# Finding the biaxial strain in the (001) plane that gives SrS (rock salt) the wanted volume per atom

The question here is at which biaxial strain in the (001) plane the volume per atom of SrS (rock salt) reaches 28.263 Å³, within 0.080 Å³. We answer it with PBEsol calculations in Quantum ESPRESSO 7.5. The available settings are 0, +1.2, +2.4 and +3.6 %, and no others can be run.

Starting at 0 %, we get 26.574 Å³. Given that stretching a crystal usually gives it more volume, and with the last value too low, the search moves on to +2.4 %. That run gives 27.667 Å³. A linear estimate based on the last two runs lands at about +3.7 %. The run at the nearest setting, +3.6 %, gives 28.223 Å³. That lands within the tolerance, so we are done after three runs.